Using UPET with PET-OMAD-S, candidates from 11 crystals that contain tellurium are calculated one by one until the maximum zone-centre phonon frequency without LO shift matches 176.79 cm⁻¹ within 8.00 cm⁻¹.

The following table gives the mean atomic mass, which is known in advance for all candidates:

```
candidate         structure  mean atomic mass (u)
HgPbTe2                R-3m                 165.7
Mg3ZnTeSe2S            Amm2                  57.0
Mg2Cd4Te3Se3           P3m1                  93.2
Zn3Cd2TeS4              R3m                  67.7
ZnBeCd4Te4Se2          P3m1                  99.4
NbBiTe4              Pmn2_1                 135.4
Cd4Sn2Te3Se3           P3m1                 108.9
NbGaTe2               P-3m1                 104.5
InBiTe                 P3m1                 150.5
Li2Te          antifluorite                  47.2
PdPtTe4              P2_1/c                 135.3
```

To pick the next candidate, we use a trend seen in earlier results for crystals that contain tellurium: a higher mean atomic mass mostly comes with a lower maximum zone-centre phonon frequency without LO shift.

The search begins with Mg2Cd4Te3Se3, whose maximum zone-centre phonon frequency without LO shift is 282.74 cm⁻¹. The result is too high, so the search moves to a higher mean atomic mass. For PdPtTe4, with 135.3 u, the value is 170.54 cm⁻¹. The search among the candidates therefore ends with this crystal, whose result lies within the tolerance.